# Search over share of Ag replaced by Fe for a set density of Ag (fcc)

Goal for Ag (fcc): find the share of Ag replaced by Fe that gives a density of 10.769 g/cm³, to within 0.080 g/cm³. Runs are done in VASP at the PBEsol level. Runs can be done only at 0, 25, 50 and 75 %.

First run at 25 %: 10.015 g/cm³. Too low so far, and one run does not show which way to go. A second run at 0 % gives 10.777 g/cm³. Close enough to 10.769 g/cm³. Stopped after two runs. Exactly 10.769 g/cm³ lies at about 0.3 % by interpolation between runs.